I looked for the pressure at which Pt3Ge (C2/m) has a volume per atom of 15.32 Å³, allowing 0.04 Å³ either way, and used PBE in CP2K 2026.2 for every run. The available settings are 0, 3, 6 and 12 GPa. No runs are possible between or beyond these values.

I started at 3 GPa, which gave 15.53 Å³.

At this point the result was too high. It is known that pressure lowers the volume per atom, and that told me which side to search on. The next setting was 6 GPa, with a result of 15.32 Å³. Since this lies within the tolerance, no further runs were needed. The search took two runs in total.